Selecting a crystal from crystals of the CdI2 type by its maximum zone-centre phonon frequency without LO shift

Which of 10 crystals of the CdI2 type has a maximum zone-centre phonon frequency without LO shift of 255.19 cm⁻¹, within 9.00 cm⁻¹? I calculate the maximum zone-centre phonon frequency without LO shift with rev-vdW-DF2 in CP2K 2026.2, one candidate at a time. The table gives the volume per atom of each candidate, taken from earlier calculations.

| candidate | volume per atom (Å³) |
|---|---|
| NbSe2 | 21.951 |
| NbS2 | 19.238 |
| BaGe2 | 28.633 |
| Ta2C | 13.743 |
| NiTe2 | 23.744 |
| BaSn2 | 36.640 |
| TiS2 | 18.820 |
| PtSe2 | 20.921 |
| GeSe2 | 23.396 |
| VS2 | 16.839 |

In earlier results for crystals of the CdI2 type, the maximum zone-centre phonon frequency without LO shift mostly went down when the volume per atom went up. This guides the search.

For VS2, the first candidate, the maximum zone-centre phonon frequency without LO shift comes out as 430.27 cm⁻¹. The result is above the target. Next is NiTe2, with a larger volume per atom of 23.744 Å³, which gives 210.63 cm⁻¹. A straight line through the last two results puts the target at a volume per atom of about 22.343 Å³. Of the candidates left, NbSe2 comes nearest, with 21.951 Å³, and it gives 299.56 cm⁻¹. Linear estimate from the last two runs: a volume per atom of about 22.846 Å³. Of those left, GeSe2 (23.396 Å³) is nearest and gives 257.19 cm⁻¹. That matches the target of 255.19 cm⁻¹ within the tolerance, and I stop after four runs.